Our question concerns Si3Ge4Sn (I-42m): for which shear strain between [001] and [110] is its minimum direct gap equal to 0.96 eV, within a tolerance of 0.01 eV? We answer it by calculation, using GPAW with HSE06@PBE. These calculations start from crystal structures that had been relaxed with PBEsol. The calculations can be carried out only at the following settings: 0, +1.2, +2.4 and +3.6 %.

A first calculation is made at +1.2 %. The result is 1.01 eV. This is too high. Since a single run does not tell us in which direction to go, we make a second run at +3.6 %, which gives 0.91 eV. A straight line through the last two results reaches the target at about +2.4 %. The nearest available setting is +2.4 %, which gives 0.97 eV. The value agrees with the target of 0.96 eV within the tolerance, which concludes the search after three runs.